# Selection among films that contain gallium by ionisation energy

Here the aim was an ionisation energy of 4.86 eV, within 0.03 eV, among 10 films that contain gallium. Each candidate was calculated in turn at the LDA level in SIESTA. For the geometries, we relied on an earlier relaxation with PBE.

The band gap of each candidate, known from earlier calculations, is listed in the following table.

```
candidate          crystal structure   film  band gap (eV)
Ga2InSbAs2(11-20)               P3m1  4.3 Å           1.33
Al2GaAsP2(11-20)                P3m1  5.9 Å           0.38
AlGa2As3(11-20)                 P3m1  4.1 Å           1.74
GaCuSe2(110)                   I-42d  4.0 Å           1.87
Ga3InSb4(11-20)                  R3m  4.5 Å           1.02
GaIn2Sb2As(11-20)               P3m1  4.5 Å           1.19
AlGaAsN(11-20)                   R3m  3.5 Å           2.13
Li2AlGaO4(010)                  C2/m  4.3 Å           1.87
GaAlSb2(010)                      Cm  4.4 Å           1.21
Ga2SbAs(11-20)                   R3m  8.5 Å           0.77
```

Guided by earlier results for films that contain gallium, candidates were chosen on the basis that a larger band gap mostly goes with a higher ionisation energy among them. For AlGaAsN(11-20), the first candidate, the calculated ionisation energy is 5.56 eV. Being too high, the value calls for a smaller band gap. For GaIn2Sb2As(11-20), with 1.19 eV, the result is 5.05 eV. Assuming a linear relation between the last two points, the target corresponds to a band gap of roughly 0.84 eV. Among the candidates left, Ga2SbAs(11-20) is closest at 0.77 eV, and it yields 4.86 eV. This crystal is therefore the one sought, and the search ended after three runs.